The band gap as a criterion for choosing among crystals that contain barium

Which of 8 crystals that contain barium has a band gap of 1.06 eV, within 0.20 eV? The band gap is calculated for one candidate at a time with PBEsol in GPAW 26.7.0 with local orbitals. The crystal structures had been relaxed beforehand with a different method, r2SCAN. We know the mean atomic mass of all candidates beforehand. It is given in the table.

| candidate | structure | mean atomic mass (u) |
|---|---|---|
| BaGeF6 | R-3m | 40.5 |
| BaSiF6 | R-3m | 34.9 |
| BaTiO3 | I4/m | 46.6 |
| BaTiF6 | R-3m | 37.4 |
| Ba3GeSe4 | P4/mmm | 100.1 |
| BaSi2 | CdI2 type | 64.5 |
| Ba2YNbO6 | Fm-3m | 55.2 |
| BaMoS4 | I4_1/a | 60.3 |

Among crystals that contain barium, a higher mean atomic mass has in earlier results mostly gone together with a smaller band gap. The search draws on this tendency.

1. A first calculation for BaTiF6 gives a band gap of 4.33 eV.
2. This is too high, so a crystal with a higher mean atomic mass comes next. It is BaSi2, with a mean atomic mass of 64.5 u, and it gives 0.00 eV.
3. The straight line through the previous two results points to a mean atomic mass of about 57.9 u. The nearest candidate left is BaMoS4, whose mean atomic mass is 60.3 u. The result is 0.97 eV.

This meets the target of 1.06 eV within the tolerance. The crystal sought has been found after three runs.